Finding the pressure that gives Sn3SeS5 (P3m1) a chosen mean nearest-neighbour distance

Our target is a mean nearest-neighbour distance of 2.569 Å for Sn3SeS5 (P3m1), within 0.001 Å. We vary the pressure and calculate each setting with LDA in CP2K 2026.2. Runs are available at 0, 0.5, 1 and 1.5 GPa and at no other setting, so the answer must be one of these.

A first calculation at 0 GPa gives 2.576 Å. So far the result is too high. We know that pressure usually brings the atoms closer together. This points us to 1 GPa, and the run there gives 2.571 Å. A straight line through the last two runs reaches the target at about 1.40 GPa. The nearest available setting is 1.5 GPa, which gives 2.568 Å. We are now within the tolerance, so no further run is needed. The search takes three runs in total.